We search among 14 crystals of space group F-43m that contain oxygen for one with a maximum zone-centre phonon frequency without LO shift of 777.56 cm⁻¹. A difference of 10.00 cm⁻¹ is allowed. Each candidate is calculated in turn with PBEsol in the unnamed code.

Below is the bulk modulus of each candidate, as found in earlier calculations.

| candidate | bulk modulus (GPa) |
|---|---|
| SiGe6O8 | 40.9 |
| Mg4SiGeO8 | 173.7 |
| TiSiO4 | 116.5 |
| TiNi4SiO8 | 208.3 |
| Mg4SiSnO8 | 157.6 |
| SnSiO4 | 110.2 |
| Mg4TiSiO8 | 167.3 |
| TiNi4PbO8 | 173.2 |
| ZrSiO4 | 106.9 |
| SiPb6O8 | 35.8 |
| Mg4HfSiO8 | 156.2 |
| HfGeO4 | 99.1 |
| BaSrTiNbO6 | 183.2 |
| SiSn6O8 | 42.4 |

Earlier results hold a useful hint for crystals of space group F-43m that contain oxygen. Those with a higher bulk modulus tend to have a lower maximum zone-centre phonon frequency without LO shift. So the bulk modulus guides the search.

First we calculate SiGe6O8. Its maximum zone-centre phonon frequency without LO shift is 855.86 cm⁻¹. This is too high. So we pick a crystal with a higher bulk modulus: HfGeO4, with 99.1 GPa. It gives 1010.27 cm⁻¹. The rule of thumb did not work for HfGeO4. Its result lies further from the target. The bulk modulus is only part of the story. We go on. With the value too high, TiNi4SiO8 is chosen next for its higher bulk modulus of 208.3 GPa. The calculation returns 753.06 cm⁻¹. A linear estimate through the two most recent results gives a bulk modulus of about 197.9 GPa. Of the candidates still available, BaSrTiNbO6 lies nearest at 183.2 GPa, and its result is 759.32 cm⁻¹. Linear estimate puts the bulk modulus at about 110.1 GPa, so SnSiO4 (110.2 GPa) is next. It gives 1080.12 cm⁻¹. The straight line through the last two results reaches the target at a bulk modulus of about 179.0 GPa, and Mg4SiGeO8 (173.7 GPa) is closest among those left. It gives 778.56 cm⁻¹. This crystal meets the target of 777.56 cm⁻¹. The search ends after six runs.